## Choice of the biaxial strain in the (001) plane for a prescribed in-plane stress of WMo2 (C2/m)

The target is an in-plane stress of -5.4 GPa ± 1.0 GPa for WMo2 (C2/m). The biaxial strain in the (001) plane is varied and each setting is evaluated with PBEsol in VASP. Calculations are available only at the following settings: -2, -1, +1 and +2 %.

At +1 %, the initial calculation yields 4.7 GPa.

The current value is too high. Since more stretching needs more tensile stress, the next run uses -1 % and gives -5.3 GPa. With -5.3 GPa at -1 %, the search ends after two runs.